This search looks for the strain along [11-20] under uniaxial stress at which the mean nearest-neighbour distance of LaH2F (P6/mmm) equals 2.317 Å, with a tolerance of 0.002 Å. The calculations are done with WC in SIESTA. Runs can be performed at -3, -2, -1 and 0 % and at no other settings.

The first run, at -1 %, gives 2.341 Å. The current result is too high, and stretching a crystal usually moves its atoms apart. This points to -3 % as the next setting. The run there gives 2.317 Å. The search ends here, after two runs. The result is within the tolerance.